Finding the pressure that gives Lu2MgO4 (I4/mmm) the wanted mean nearest-neighbour distance

This section looks for the pressure that brings the mean nearest-neighbour distance of Lu2MgO4 (I4/mmm) to 1.974 Å within 0.001 Å. Each run is a MACE-MPA-0+D3(BJ) calculation in MACE. Calculations are limited to this set: 0, 1.5, 3, 4.5 and 6 GPa.

Our starting point is 0 GPa, with a result of 1.984 Å. We know that pressure usually brings the atoms closer together. With the current value too high, that points towards 3 GPa, and the run there gives 1.974 Å. The result lies within the tolerance, which completes the search.